The search looks among 11 crystals that contain carbon for one with a transverse speed of sound of 3.38 km/s, to within 0.10 km/s. Candidates are calculated one after the other with PET-OMAD-S in UPET 0.3.1. The table below lists the volume per atom of every candidate, taken from earlier calculations.

```
candidate  structure  volume per atom (Å³)
SiSn8C          Imm2                  28.6
Si5Ge3C2       I-4m2                  16.1
Mo3P2C           R32                  12.8
ZrHf2C2N        P3m1                  12.1
HfTa2NbC4       P2/m                  11.2
KC              Immm                  25.5
ZrSiCN        P4/mmm                  11.0
Hf2TaVC2          Cm                  14.0
Si2Ge3C         P3m1                  17.9
Ge2SnPb2C      I-4m2                  25.8
Nb5CN4          R-3m                  10.6
```

Among crystals that contain carbon, a larger volume per atom has mostly gone with a lower transverse speed of sound in earlier results, and the search uses this as a guide.

Starting with ZrSiCN, the transverse speed of sound comes out at 5.02 km/s. To bring the value down, a crystal with a larger volume per atom is chosen: Si2Ge3C, at 17.9 Å³. It gives 3.40 km/s. That matches the target of 3.38 km/s, and the search stops with this crystal.